# Pb7Se3S4 (R-3m): mean nearest-neighbour distance as controlled by strain along [0001] under uniaxial stress

The question addressed here is what strain along [0001] under uniaxial stress gives Pb7Se3S4 (R-3m) a mean nearest-neighbour distance of 3.042 Å, to within 0.001 Å. Each step is a calculation with PBE, carried out in VASP. The available settings are limited to 0, +0.75, +1.5 and +2.25 %.

The search begins at 0 %, which yields 3.037 Å.

It is known that stretching a crystal usually moves its atoms apart. As the value at this point was too low, +0.75 % was chosen next and returned 3.039 Å.

Moving further in the same direction, to +1.5 %, gives 3.042 Å.

That lies close enough to 3.042 Å, and the search stops after three runs.